This part of the report searches 13 crystals of three elements for one with a minimum direct gap of 4.447 eV, within 0.200 eV, and the minimum direct gap of each candidate is calculated in turn with r2SCAN in VASP.

From earlier calculations, the formation energy is available for every candidate, as shown in the following table.

```
candidate  structure  formation energy (eV/atom)
SnSiO4          Pmmm                      −2.149
Y3GaN4          R-3m                      −1.493
Ca2HfO4         Pbam                      −3.596
LaYO3           Pnma                      −3.834
SiGe4Sn         P2_1                       0.042
Mg6Sb3As        R-3m                      −0.433
ZnCd3Te4          Pm                      −0.551
Ga3In2P5         R3m                      −0.421
SrGe2O5          P-1                      −2.289
LaCoO3          R-3c                      −2.597
GaIn3Se4       I-42m                      −0.573
CaTi2O5         Cmcm                      −3.329
H4BrN          P-43m                      −0.617
```

Among crystals of three elements, previous results suggest that when the formation energy is higher, the minimum direct gap is mostly smaller, so this relation was used to select candidates.

Starting with SnSiO4, the minimum direct gap comes out as 2.587 eV.

As this is too low, a crystal with a lower formation energy was needed, so Ca2HfO4 (formation energy of −3.596 eV/atom) came next and gave 4.399 eV.

This meets the target of 4.447 eV within the tolerance, so the search ends with this crystal after two runs.